## Choosing the biaxial strain in the (001) plane that gives InHF2 (P4/mmm) a wanted mean nearest-neighbour distance

We look for the biaxial strain in the (001) plane at which InHF2 (P4/mmm) has a mean nearest-neighbour distance of 1.9597 Å. A deviation of up to 0.0010 Å is accepted. The calculations use PET-OMAD-S+D3(BJ) in UPET 0.3.1. The only settings that can be computed are -2.4, -1.6, -0.8 and 0 %.

The first setting tried is 0 %. The calculation gives 1.9672 Å. The current value is too high. From physics, stretching a crystal usually moves its atoms apart. The search therefore moves to -1.6 %. This run gives 1.9536 Å. By a linear estimate, the target lies at about -0.88 %. We take the nearest available setting, -0.8 %. The result is 1.9604 Å. The result lies within the tolerance. The search took three runs in total.